For CsHgAs3O6 (R3), the biaxial strain in the (0001) plane is to be found at which the minimum direct gap comes to 2.12 eV, with a tolerance of 0.01 eV. The runs are done with r2SCAN in VASP 6.6.1. Only the settings -1, 0, +1 and +2 % can be used for the runs.

At +2 %, a value of 2.05 eV is found in the first run. Too low a value was returned by the first run, made at an extreme setting. This left settings on a single side, of which 0 % was taken next. It gave 2.20 eV. The linear estimate from the last two runs is about +1.1 %. At +1 %, the closest setting available, 2.12 eV is obtained. Since the tolerance is satisfied, the search stops at this point, after three runs.